Problem: which of 8 crystals that contain titanium has a maximum zone-centre phonon frequency without LO shift of 1455.3 cm⁻¹, within 20.0 cm⁻¹? The maximum zone-centre phonon frequency without LO shift is calculated with PBEsol in VASP 6.6.1, one candidate at a time.

From earlier calculations, the candidates have the volumes per atom shown in the table.

| candidate | structure | volume per atom (Å³) |
|---|---|---|
| Mg2ZrTiO6 | Fm-3m | 12.20 |
| Ti4CoIr3Sb4 | P-43m | 18.37 |
| TiH | P4_2/mmc | 9.67 |
| Yb2Ti2O7 | Fd-3m | 11.18 |
| TiCo3C | Pm-3m | 10.23 |
| TiNbAl2 | Heusler | 16.06 |
| TiAlCuIr | F-43m | 13.76 |
| HfTiSi | P6_3/mmc | 16.20 |

Since earlier results for crystals that contain titanium mostly pair a larger volume per atom with a lower maximum zone-centre phonon frequency without LO shift, this trend directs the search. The first candidate is TiAlCuIr, with a maximum zone-centre phonon frequency without LO shift of 306.1 cm⁻¹. Below the target: a smaller volume per atom is needed, and TiH, at 9.67 Å³, gives 1460.3 cm⁻¹. Here the crystal meets the target of 1455.3 cm⁻¹, and no further candidates need checking.